This page records a search for the pressure that brings the mean nearest-neighbour distance of VMoS4 (P-6m2) to 2.370 Å (tolerance 0.001 Å), using rev-vdW-DF2 as implemented in VASP. Results can be obtained at 0, 0.5, 1, 1.5 and 2 GPa, but not at intermediate or further settings.

Starting at 0 GPa, the calculation returns 2.380 Å. The result up to this point is too high. Given that pressure usually brings the atoms closer together, the setting 0.5 GPa is taken next, and it gives 2.377 Å. According to a straight line through the last two values, the target should be met at roughly 1.67 GPa. The run at 1.5 GPa, the nearest setting available, gives 2.373 Å. A straight line through the last two runs reaches the target at about 2.25 GPa. The nearest available setting, 2 GPa, gives 2.371 Å. This value meets the target within the tolerance, and the search is therefore complete.